# Mg6AlSn (P-6m2): mean nearest-neighbour distance controlled by biaxial strain in the (11-20) plane

Which biaxial strain in the (11-20) plane gives Mg6AlSn (P-6m2) a mean nearest-neighbour distance of 3.068 Å, to within 0.002 Å? PBE runs in the unnamed plane-wave code settle this. Only the settings 0, +0.75, +1.5 and +2.25 % are available for runs.

Starting at 0 %, the result is 3.100 Å. The value from the first run, taken at an end of the range, is too high. This leaves the settings on one side only, and +0.75 % comes next, giving 3.092 Å.

Since the last step fell short, the search goes on to +1.5 %, which gives 3.081 Å. Drawing a straight line through the last two results puts the target near +2.39 %. The run at +2.25 %, the nearest setting, gives 3.067 Å. This matches the target of 3.068 Å within the tolerance, so the search ends after four runs.